Goal: find, among 12 crystals that contain nitrogen, one with a formation energy of -1.98 eV/atom (±0.07 eV/atom). Each candidate is calculated in turn with SevenNet-l3i5+D3(BJ) in SevenNet.

The mean nearest-neighbour distance of every candidate is already known from previous calculations:

| candidate | structure | mean nearest-neighbour distance (Å) |
|---|---|---|
| AlBPN | R3m | 1.7407 |
| Ta6NbSbN8O8 | P1 | 1.9490 |
| GaAlN2 | P3m1 | 1.9091 |
| Ge3N4 | P6_3/m | 1.8415 |
| Si5PbN8 | R-3m | 1.8504 |
| ScGaInN3 | Pm | 2.0289 |
| LiN3 | R-3m | 1.4439 |
| NbNO | P2_1/c | 2.0205 |
| YScAl2N4 | P4mm | 1.9866 |
| YSc4N5 | C2/m | 2.2195 |
| ZrHfN2Cl2 | R3m | 2.3306 |
| GaIn2N3 | Cm | 2.0408 |

Earlier results for crystals that contain nitrogen show that a larger mean nearest-neighbour distance mostly goes with a lower formation energy, which guides the choice here. I started with GaAlN2. Its formation energy comes out as -1.07 eV/atom. Too high. A larger mean nearest-neighbour distance should help, so YSc4N5 (2.2195 Å) comes next and yields -2.04 eV/atom. This crystal fits, so the search stops.